Finding a crystal with a target electron mean free path at 300 K among crystals of space group Pmm2

In this example we have 13 crystals of space group Pmm2 and want to find one whose electron mean free path at 300 K is 26 nm, within 1 nm. The electron mean free path at 300 K is calculated for one candidate at a time, using PBEsol in the unnamed code. The table below lists the Drude plasma energy of all candidates, taken from calculations done earlier.

```
candidate,Drude plasma energy (eV)
TiNbN2,3.955
PtIrW2,5.408
HfNbN2,4.129
AlCuRh2,5.439
AgIrW2,4.769
NbMoN2,4.990
AuPd3,4.901
Au3Pd,6.710
Ag3Au,8.177
AgPtW2,4.496
AlCuRu2,4.884
NiPdSi2,5.320
WMoSiGe,3.423
```

For crystals of space group Pmm2, earlier results suggest that a higher Drude plasma energy usually goes together with a longer electron mean free path at 300 K. This gives us a useful hint about which candidate to try next. We begin with HfNbN2, whose electron mean free path at 300 K comes out as 4 nm. This is too low, so we next try a crystal with a higher Drude plasma energy: Au3Pd, whose Drude plasma energy is 6.710 eV. It gives 35 nm. Estimate by straight line: Drude plasma energy ≈ 5.961 eV. Next AlCuRh2 (5.439 eV): 10 nm. At this point the search has come to an end without a match. Judging from the results so far and the rule that guided the search, the crystal we are looking for should have a Drude plasma energy between 5.439 eV and 6.710 eV. However, none of the candidates we have not yet tried falls in that range, so there is nothing left to test. The closest result we obtained was that of Au3Pd, at 35 nm, after three runs in total.